This search targets a band gap of 4.176 eV (within 0.010 eV) for SiGeO4 (Cmmm), varying the strain along [100] under uniaxial stress. All runs use r2SCAN in the unnamed code. Runs can be performed at -2.4, -1.2, 0, +1.2 and +2.4 %, but not at any intermediate setting.

The first calculation, at 0 %, yields 4.058 eV.

That is below the target. A second run, at -1.2 %, gives 4.121 eV and shows the direction.

By a linear estimate the target lies near -2.2 %. The nearest setting we can use is -2.4 %, which gives 4.179 eV.

The result falls within the tolerance, and no further runs are needed.